The task is to find a crystal with a density of 9.48 g/cm³ among 10 crystals of space group P-6m2. A result within 0.20 g/cm³ counts. We run PBEsol in Quantum ESPRESSO 7.5, one candidate at a time. Below is the known mean atomic mass of each candidate.

```
candidate   mean atomic mass (u)
MnGa2SiO6                  31.85
HfNb5N6                    60.59
AlAu2BC2                   75.96
Zr2Ti3Nb                   69.83
ZrHfSO                     79.44
ZrTa4N5                    88.51
V2TeSe                     77.11
Mg2MoIN2                   49.91
RuMo2N3                    55.83
Ta2Nb2CrN5                 66.97
```

For crystals of space group P-6m2, past results show a trend. When the mean atomic mass is higher, the density is mostly higher as well. We let this guide the search. First up: ZrTa4N5. We get a density of 13.53 g/cm³. Too high, so the next pick has a lower mean atomic mass. That is HfNb5N6, at 60.59 u, and it comes out at 9.52 g/cm³. So this is the crystal that matches the target of 9.48 g/cm³. The search ends.